**Strain along [0001] under uniaxial stress needed for a given mean nearest-neighbour distance in Li3Ag3AsP (P3m1)**

The mean nearest-neighbour distance of Li3Ag3AsP (P3m1) is to be brought to 2.567 Å, within 0.001 Å, by varying the strain along [0001] under uniaxial stress. Each run is a PBEsol calculation in the unnamed plane-wave code. Only the settings -0.5, 0, +0.5 and +1 % are available for runs.

The search starts at +1 %, which gives 2.581 Å. The result so far is too high. As stretching a crystal usually moves its atoms apart, the search moves to 0 %, which yields 2.567 Å. This matches the target of 2.567 Å within the tolerance, so the search ends after two runs.